Among 11 crystals that contain iron, I searched for one with a volume per atom within 0.1 Å³ of 15.8 Å³, calculating the candidates one at a time with PBEsol in VASP.

For all candidates, the mean atomic mass was known beforehand. It is listed here.

\begin{tabular}{lr}
\hline
candidate & mean atomic mass (u) \\
\hline
PrFe2Ge2 (I4/mmm) & 79.6 \\
Ca2FeSnO6 (P4/mmm) & 35.1 \\
Fe2CoNi5 (Pmmm) & 58.0 \\
AlInFe4B4 (Cmmm) & 40.8 \\
SrFePbBiO6 (F-43m) & 65.6 \\
Mn2Fe3 (Fmmm) & 55.5 \\
LuFe2B2C (I4/mmm) & 53.4 \\
ZnFe3C (Pm-3m) & 49.0 \\
ScAlFe4N2 (P-6m2) & 40.4 \\
FeMo (Cmmm) & 75.9 \\
Ca2VFeO6 (P4/mmm) & 28.3 \\
\hline
\end{tabular}

For crystals that contain iron, earlier results indicate that a higher mean atomic mass mostly goes with a larger volume per atom, and I chose the candidates with this in mind.

My first calculation was for Mn2Fe3. The result is 10.7 Å³. Since the result is too low, the next candidate has a higher mean atomic mass. I chose PrFe2Ge2 (79.6 u), which gives 15.9 Å³. This is the crystal sought, with a value that matches 15.8 Å³ within the tolerance.